# Finding the share of P replaced by Sb that gives LiZnP (half-Heusler) the wanted volume per atom

This search looks for the share of P replaced by Sb at which the volume per atom of LiZnP (half-Heusler) hits 20.85 Å³ to within 0.30 Å³, using PBEsol as implemented in VASP. Only 0, 25, 50, 75 and 100 % are available as settings for a run.

Our first setting is 50 %. It gives 17.96 Å³. Below target. To learn which way the value moves, we run at 0 % as well and obtain 15.22 Å³. Since the last step took us further off, the next setting is 100 %, on the opposite side. It yields 20.88 Å³. The result lies within the tolerance, and we stop the search at this point.